At which biaxial strain in the (001) plane does SiS2 (I-42d) attain a band gap of 2.684 eV within 0.010 eV? I address this question with LDA in VASP. The settings available to me were -1.5, -0.75, 0, +0.75 and +1.5 %, and I have no results in between.

The initial run at 0 % gives a value of 2.625 eV.

The value lies below the target. With only one point I cannot tell the direction, so I try −1.5 % next and obtain 2.531 eV.

A linear estimate from the last two points gives about +0.94 %. I therefore run at +0.75 %, the nearest available setting, and get 2.678 eV.

This matches the target of 2.684 eV within the tolerance, so I stopped the search after three runs.